## A search among crystals that contain tin for a crystal with a given band gap

This search looks among 12 crystals that contain tin for one whose band gap is 2.38 eV within 0.20 eV, calculating candidates one by one with HSE06 in the unnamed plane-wave code. The calculations start from structures that had already been relaxed with PBE.

For each candidate, the mean atomic mass is already available, as shown in the following table.

```
candidate      structure  mean atomic mass (u)
SnSO              Pna2_1                    56
Si2SnO6               C2                    30
SnF2            P4_12_12                    52
Ba2SrSn3O9        P4/mmm                    57
Sr2ZrSnO6         P4/mmm                    48
Ba4Zr2SnPbO12     I4/mmm                    62
ZnCdSn2O6             R3                    51
GeSn4C3            P-43m                    73
Mg4SiSn3P8          P3m1                    46
NiSnPF            P4/mmm                    57
Rb2SnF6            P-3m1                    45
Ge2SnN4              R3m                    46
```

Earlier results for crystals that contain tin show that those with a higher mean atomic mass mostly have a smaller band gap, and this guided the choice of candidates.

The first calculation, for ZnCdSn2O6, yields 2.73 eV. The result is above the target, so SnF2, with a higher mean atomic mass of 52 u, is calculated next and gives 4.27 eV. The result for SnF2 runs against the rule of thumb and away from the target, indicating that the mean atomic mass does not fully determine it. The search proceeds. Since the result lies above the target, we turn to a crystal with a higher mean atomic mass, namely Ba2SrSn3O9 (57 u), which yields 2.26 eV. This is the crystal that was sought, and the search ends here.